Which strain along [11-20] under uniaxial stress gives the target uniaxial stress for ZrHfN2 (P-3m1)

The target was a uniaxial stress of −7.51 GPa for ZrHfN2 (P-3m1), with a tolerance of 0.70 GPa, and the setting to find was the strain along [11-20] under uniaxial stress. All runs used LDA in VASP 6.6.1. Only the settings -1.5, -0.75, +0.75 and +1.5 % were available for runs, so I could not check anything in between.

The starting point was −0.75 %, and the run there gave −3.70 GPa. The result so far was too high, and more stretching needs more tensile stress. That pointed to −1.5 % as the next setting, which gave −7.52 GPa. With that run inside the tolerance, the search was complete after two runs.